For Mg3Cd3Te5Se (P3m1), the biaxial strain in the (10-10) plane is varied until the mean nearest-neighbour distance equals 2.7709 Å within 0.0009 Å. All runs use r2SCAN in VASP. Runs are restricted to the settings 0, +1.2, +2.4 and +3.6 %.

The first run is made at 0 %. Result: 2.7585 Å. So far the result is too low. It is known that stretching a crystal usually moves its atoms apart. The next setting was therefore +1.2 %, which gave 2.7644 Å. A straight line through the last two runs reaches the target at about +2.5 %. The nearest available setting, +2.4 %, gives 2.7708 Å. This result lies within the tolerance, so no further runs are needed. Total: three runs.